Finding the biaxial strain in the (0001) plane at which ScGa2InO6 (R3) reaches a wanted band gap

Using the unnamed code with PBEsol, we search for the biaxial strain in the (0001) plane at which the band gap of ScGa2InO6 (R3) equals 3.052 eV, allowing 0.010 eV. Runs can be performed at -3, -2, -1 and 0 %, but not at any intermediate setting.

A first run at -1 % gives 2.932 eV. Too low so far. To see which way to move, we add a run at 0 %, giving 2.833 eV. By a linear estimate the target lies near -2.2 %. The nearest setting we can use is -2 %, which gives 3.008 eV. The trend is right but the step was too short, so we run at -3 % and get 3.049 eV. With 3.049 eV at -3 %, the target of 3.052 eV is reached. In all, four runs were needed.

Below is a summary of every run so far, listed in the order they were done.

<table>
<tr><th>strain (%)</th><th>band gap (eV)</th></tr>
<tr><td>-1</td><td>2.932</td></tr>
<tr><td>0</td><td>2.833</td></tr>
<tr><td>-2</td><td>3.008</td></tr>
<tr><td>-3</td><td>3.049</td></tr>
</table>